Which of 10 crystals of space group R3m has a minimum direct gap of 1.7 eV, within 0.1 eV? This is found by calculations with mBJ in VASP 6.6.1, one candidate at a time. Before these calculations, the structures had been relaxed with PBE.

The candidates are listed below, with their known mean atomic mass.

| candidate | mean atomic mass (u) |
|---|---|
| Mg2Zn3SeS4 | 45.2 |
| Al2BiAs | 84.5 |
| Sn4SeS7 | 64.9 |
| MgSiN2 | 20.1 |
| Mg2Zn5SeS6 | 46.2 |
| Mg4Zn3O7 | 29.0 |
| Si6GeC7 | 23.2 |
| Al2AsP | 40.0 |
| Mg2Hg3SeS4 | 85.8 |
| Mg2Cd3SeS4 | 59.3 |

Earlier results are available for crystals of space group R3m. They show that those with a higher mean atomic mass mostly have a smaller minimum direct gap, and the candidates are chosen accordingly. First, Mg4Zn3O7 is calculated. The result is 4.0 eV. Too high a value is found. Next comes Sn4SeS7, whose mean atomic mass is higher, at 64.9 u. The result is 1.7 eV. The target of 1.7 eV is met by this crystal. The search stops here.